This search looks for the share of Na replaced by K that brings the electronic permittivity of NaN3 (C2/m) to 2.23, to within 0.01, using PBEsol calculations in VASP. The set of permitted settings is limited to 0, 33.3, 66.7 and 100 %.

A first calculation at 33.3 % gives 2.34. The result lies above the target. To find the direction, a second run at 66.7 % is needed, and it gives 2.28. From the last two runs, a linear estimate places the target at about 95 %. At 100 %, the nearest setting available, the result is 2.23. The target of 2.23 is met within the tolerance after three runs.